Which of 9 crystals that contain aluminium has a formation energy of −0.3367 eV/atom, give or take 0.0200 eV/atom? To answer this, we calculate the formation energy of one candidate after another, using SevenNet-0 in SevenNet 0.13.0. For every candidate the volume per atom is known from earlier calculations, and the table below summarises these values.

| candidate | structure | volume per atom (Å³) |
|---|---|---|
| AlIn5Sb6 | Cm | 35.4 |
| AlBiAsP | Pmm2 | 27.4 |
| Al3GaSbAs3 | Ima2 | 25.0 |
| Al5CoNi4 | P4/mmm | 11.9 |
| YAlGaN3 | P2_1 | 13.1 |
| AlMoB3 | Cm | 10.3 |
| Al2Ga2AsP3 | Cm | 21.5 |
| Al3Ga2BiAs4 | R3m | 25.2 |
| Al2Ga3InAs5N | Cm | 22.6 |

Earlier results for crystals that contain aluminium show that those with a larger volume per atom mostly have a higher formation energy, and we use this to guide the choice of candidates.

1. We start with Al5CoNi4, whose formation energy comes out as −0.6667 eV/atom.
2. The result lies below the target. Following the rule of thumb, we pick a crystal whose volume per atom is larger, namely Al2Ga2AsP3 (21.5 Å³), and obtain −0.5061 eV/atom.
3. Because the value is below the target, we look for a larger volume per atom and take Al3Ga2BiAs4 (25.2 Å³). Its result is −0.3341 eV/atom.

That makes this crystal the one sought, and no further candidates need to be checked.